The task is to find, among 11 crystals that contain silicon, a crystal whose density is 9.9 g/cm³ to within 0.2 g/cm³. Candidates are computed one by one with PBEsol in GPAW. The mean atomic mass is already known for every candidate and is listed below.

```
candidate     structure  mean atomic mass (u)
ZrSi5Ge5C            Cm                    51
Si2GeSn           P-6m2                    62
Si2GeO6              Cm                    25
Ti2SiGe3           P2/c                    57
Nb3Si3C5             Cm                    38
ZrTa3Si4           Pmm2                    93
Pt5Ru2Si2Ge2       P3m1                   125
NbSi2C3            P3m1                    31
ZnSiP2           P4/mmm                    39
TiVSiGe            Pmmn                    50
HfW2MoSi5            Cm                    87
```

Among crystals that contain silicon, a higher mean atomic mass has mostly gone together with a higher density in earlier results, and we use this to choose.

Our first choice is Pt5Ru2Si2Ge2. Its density is 13.6 g/cm³.

That is too high, so next we take a crystal with a lower mean atomic mass: HfW2MoSi5, whose mean atomic mass is 87 u. It gives 10.0 g/cm³.

That matches 9.9 g/cm³ within the tolerance, so this crystal is the one sought, found after two runs.